### Searching among crystals that contain sulfur for a target density

Goal: find which of 15 crystals that contain sulfur has a density of 3.2 g/cm³, within 0.1 g/cm³. We calculate the density one candidate at a time with r2SCAN in VASP.

The mean atomic mass of each candidate is already known:

```
candidate             mean atomic mass (u)
CsLuSeS (P2/m)                       104.7
CdPbS2 (P-4m2)                        95.9
Ti5TlS8 (C2/m)                        50.0
InAgTeS (I2_12_12_1)                  95.6
ZnCuAgSiS4 (I-4)                      49.1
Ga2GeS4 (I-4m2)                       48.6
Zn5HgTe3S3 (P3m1)                     83.9
GePbTeS (R3m)                        109.9
Na4Ag4Te2SeS (I4mm)                   74.1
CdCu2GeS4 (Aem2)                      55.0
KNaH2SeS (Pm)                         29.2
In2Ag2Te3S (C2)                      107.5
TaVS5 (I4mm)                          56.0
ZrS (rock salt)                       61.6
CdHg2S3 (Cmc2_1)                     101.6
```

The choice is guided by earlier results for crystals that contain sulfur, where a higher mean atomic mass mostly came with a higher density.

We started with ZrS. Its density comes out at 5.7 g/cm³.

Since the value exceeds the target, the next candidate is KNaH2SeS, whose mean atomic mass is lower at 29.2 u. Its result is 2.2 g/cm³.

Below target. Next is Ti5TlS8, with a higher mean atomic mass (50.0 u). Result: 4.4 g/cm³.

Too high, so we chose Ga2GeS4, with a lower mean atomic mass of 48.6 u. It gives 4.3 g/cm³.

Search closed after four runs without a hit. Going by the results so far and the rule we used to steer the search, the crystal we want should have a mean atomic mass between 29.2 u and 48.6 u, but none of the remaining candidates falls in that window. The closest was KNaH2SeS, at 2.2 g/cm³.